To see at which biaxial strain in the (001) plane ScBN2 (Cm) attains a strain normal to the plane of 1.72 %, within 0.20 %, we run a sequence of calculations with PBE in VASP. The calculations are limited to a fixed set of settings, namely -2, -1, +1 and +2 %, and no values in between are available.

Starting at +1 %, we find −0.81 %.
The value so far is too low. Since a crystal that is stretched in a plane usually gets thinner across it, the next setting should lie on the side this indicates, and so we take −2 %, which gives 1.60 %.
The result is close enough to the target of 1.72 %, and no further runs are needed.